## Value of biaxial strain in the (001) plane giving a required mean nearest-neighbour distance for Ni3Sn2Sb2 (C2/m)

For Ni3Sn2Sb2 (C2/m), the biaxial strain in the (001) plane is varied until the mean nearest-neighbour distance is 2.593 Å within 0.002 Å. All runs use r2SCAN in the unnamed code. The settings open to calculation are -1, 0, +1 and +2 %, and no others.

At 0 % the result is 2.568 Å. The current value is too low. It is known that stretching a crystal usually moves its atoms apart. The next setting is therefore +2 %, giving 2.593 Å. This meets the target within the tolerance. The search ends after two runs.